# Picking one of the films with (11-20) faces that contain iridium by its surface energy

Among 8 films with (11-20) faces that contain iridium, which one comes to a surface energy of 2.6 J/m², within 0.1 J/m²? To find out, PET-OMAD-S calculations are run in UPET 0.3.1, one crystal at a time.

Here are the mean nearest-neighbour distances of all candidates, taken from earlier calculations.

```
candidate,crystal structure,film,mean nearest-neighbour distance (Å)
Al4CuIr(11-20),R-3m,8.3 Å,2.46
Al6Cu3Ir(11-20),P3m1,8.3 Å,2.45
PtIr(11-20),R-3m,9.6 Å,2.64
Al3Ir(11-20),P6_3/mmc,4.3 Å,2.50
IrRu(11-20),WC type,6.8 Å,2.58
Pd2Ir2SiGe(11-20),P3m1,8.2 Å,2.45
IrMo(11-20),WC type,6.8 Å,2.59
CuIr(11-20),R-3m,8.0 Å,2.54
```

To choose among the candidates, we use what earlier results show for films with (11-20) faces that contain iridium: a larger mean nearest-neighbour distance mostly comes with a higher surface energy.

We start with Al4CuIr(11-20). Its surface energy comes out as 1.5 J/m².

The value falls short, so the next choice is CuIr(11-20), with a larger mean nearest-neighbour distance of 2.54 Å. It comes out at 2.6 J/m².

So this crystal meets the target 2.6 J/m², and no further candidates need to be checked.